Our goal is a crystal with a minimum direct gap of 1.2 eV, within 0.1 eV, chosen from 10 crystals of space group R-3m. The calculations use PBEsol in GPAW, and we run them for one candidate at a time. Here are the candidates together with their formation energies, taken from earlier calculations.

| candidate | formation energy (eV/atom) |
|---|---|
| K4BiPCl12 | -1.353 |
| K4ScTaCl12 | -1.881 |
| Ba3P2O8 | -2.924 |
| GaCuS2 | -0.406 |
| ZnGeN2 | 0.066 |
| CsLaCl4 | -2.342 |
| NaBiSe2 | -0.724 |
| CsCdCl3 | -1.556 |
| Ag2BrCl | -0.394 |
| BaBeTe2 | -0.607 |

Let us use what is already known about crystals of space group R-3m. For these crystals, earlier results show that a higher formation energy mostly comes with a smaller minimum direct gap, and this helps us decide which candidate to try.

First we take BaBeTe2, for which the minimum direct gap is 0.9 eV.

Too low, so next comes NaBiSe2 with a lower formation energy of -0.724 eV/atom, giving 1.2 eV.

This time the result is 1.2 eV for NaBiSe2, and that meets the target. In total we needed two runs.